Finding a target effective hole mass among crystals that contain nitrogen

The task: among 10 crystals that contain nitrogen, find one with an effective hole mass of 0.366 mₑ, within 0.060 mₑ. Each candidate is calculated in turn with SCAN in GPAW 26.7.0. The structures were relaxed beforehand with PBEsol, a different method.

Each candidate has a known minimum direct gap. These values come from earlier calculations and are listed below.

| candidate | structure | minimum direct gap (eV) |
|---|---|---|
| ZnSiN2 | P3m1 | 1.130 |
| TaNbN2 | Imm2 | 0.844 |
| ScInN2 | Pm | 2.045 |
| YAlN2 | P3m1 | 2.898 |
| ScGaN2 | P3m1 | 2.734 |
| ZnSiN2 | R3m | 1.084 |
| Sc2InN3 | P-3m1 | 2.564 |
| Al3P2N | P3m1 | 0.479 |
| Al2GaBN4 | P3m1 | 3.986 |
| LiGe2N3 | Cmc2_1 | 3.396 |

For crystals that contain nitrogen, earlier results help. When the minimum direct gap is larger, the effective hole mass is mostly larger as well. The choice follows this trend.

First up: LiGe2N3, with an effective hole mass of 0.827 mₑ.

Above target, so the search turns to a smaller minimum direct gap. Sc2InN3 has 2.564 eV and gives 0.414 mₑ.

This is within the tolerance. It is the crystal we were looking for.